Ba4NbInO8 (C2/m): adjusting pressure to reach a wanted lattice parameter a

The question is at which pressure the lattice parameter a of Ba4NbInO8 (C2/m) reaches 13.748 Å, to within 0.020 Å. We answer it by calculation with PBE in Quantum ESPRESSO. The calculations are limited to a fixed set of settings, namely 0, 3, 6 and 12 GPa, and no values in between are available.

The first run, at 0 GPa, gives 14.167 Å. The value so far is too high. Since pressure usually shortens the lattice parameters, the next setting should lie on the side this indicates, and so we take 3 GPa, which gives 14.037 Å. A straight line through the last two runs reaches the target at about 9.7 GPa. The nearest available setting is 12 GPa, and it gives 13.751 Å. With this the target of 13.748 Å is reached within the tolerance, and the search ends after three runs.

In order of execution, the runs discussed so far are summarised below.

| pressure (GPa) | a (Å) |
|---|---|
| 0 | 14.167 |
| 3 | 14.037 |
| 12 | 13.751 |